Target: band gap = 8.291 eV ± 0.200 eV. Candidates: 13 crystals that contain magnesium. Method: mBJ in VASP, one candidate per run. Crystal structures were relaxed beforehand with r2SCAN. The mean atomic mass of each candidate, known beforehand, is given in the table.

| candidate | structure | mean atomic mass (u) |
|---|---|---|
| MgTi2ZnO6 | R3 | 28.14 |
| MgGeO3 | R32 | 28.99 |
| Mg5Hg2Te6Se | Imm2 | 97.66 |
| Mg2SiO4 | Pnma | 20.10 |
| MgZn2GaInO6 | Pm | 39.60 |
| MgCdHgSe3 | P3m1 | 95.70 |
| Mg3Zn2CdS6 | Pm | 42.37 |
| Mg3ZnS4 | C2/m | 33.32 |
| MgB2H8 | P4_2nm | 4.91 |
| Mg2Zn3Cd3O8 | Pm | 44.37 |
| CaMgSi2O6 | C2/c | 21.65 |
| MgZnCd2Se4 | P1 | 78.80 |
| Mg2GeSnAs2P2 | C2 | 56.47 |

For crystals that contain magnesium, earlier results indicate that the band gap is mostly smaller where the mean atomic mass is higher. The search uses this as a guide.

The first candidate is Mg5Hg2Te6Se, with a band gap of 1.932 eV. Too low. Next: Mg2SiO4, with a lower mean atomic mass (20.10 u). Result: 7.191 eV. The result falls short of the target. The next candidate has a lower mean atomic mass: MgB2H8 (4.91 u), giving 8.156 eV. With 8.156 eV, MgB2H8 meets the target of 8.291 eV after three runs.